Question: which of 10 crystals that contain cadmium has a band gap of 0.92 eV, within 0.04 eV? Band gap was calculated one candidate at a time with PBE+D3(BJ) in GPAW 26.7.0. The input structures are r2SCAN-relaxed.

The mean atomic mass of each candidate is already known:

| candidate | mean atomic mass (u) |
|---|---|
| ZnCd3Se4 (Pc) | 89.81 |
| Mg3Zn3Cd2Te8 (Cmm2) | 94.67 |
| Cd2TeSe (R3m) | 107.85 |
| Cd2TeSe (Cm) | 107.85 |
| MgCdHgTe3 (C222) | 120.02 |
| Cd4TeSe2S (Cm) | 95.91 |
| CdSnO3 (Pnma) | 55.82 |
| MgCd2Te3 (I-4m2) | 105.32 |
| Cs3CdPb2F9 (P-3m1) | 73.10 |
| Mg2Cd3HgTe6 (C2) | 112.67 |

Among crystals that contain cadmium, a higher mean atomic mass has mostly gone with a smaller band gap in earlier results, so the search uses that.

1. First candidate: Mg3Zn3Cd2Te8, with a band gap of 1.42 eV.
2. Too high. Moving to a higher mean atomic mass, I ran MgCd2Te3 (mean atomic mass 105.32 u) and got 1.18 eV.
3. From a straight-line estimate the target should lie at a mean atomic mass of about 116.86 u. Next is MgCdHgTe3 (120.02 u), giving 0.66 eV.
4. Linear estimate from the last two points: mean atomic mass about 112.67 u. Nearest candidate left: Mg2Cd3HgTe6 at 112.67 u. Result: 0.91 eV.

That is close enough to 0.92 eV to be within the tolerance, so this crystal is the one sought.